Calculations with PBEsol in VASP 6.6.1 were used to find the biaxial strain in the (001) plane giving ZrHfO4 (P-4m2) a strain normal to the plane of 0.5 %, within 0.1 %. The set of settings was fixed in advance at -2, -1, +1 and +2 %, so runs could be made at these values only.

The run at +1 % came first and gave -0.4 %.

With the value so far too low, the search moved to the side indicated by the physics, because a crystal that is stretched in a plane usually gets thinner across it. The run at -1 % gave 0.5 %.

With this the target was reached within the tolerance. The search took two runs in total.